The aim was to find the strain along [010] under uniaxial stress that brings the volume per atom of GaIn3Sb2As2 (Pmm2) to 29.93 Å³, within 0.01 Å³. The calculations used r2SCAN in GPAW 26.7.0. The calculations are limited to -1, -0.5, 0, +0.5 and +1 %.

A first calculation at +0.5 % yielded 30.14 Å³.
So far the result is too high. It is known that stretching a crystal usually gives it more volume. The search therefore moves to -0.5 %. There the value is 30.00 Å³.
The last two runs define a straight line that meets the target at roughly -1.00 %. The nearest setting we could use was -1 %, and it gave 29.93 Å³.
This meets the tolerance. In total, the search required three runs.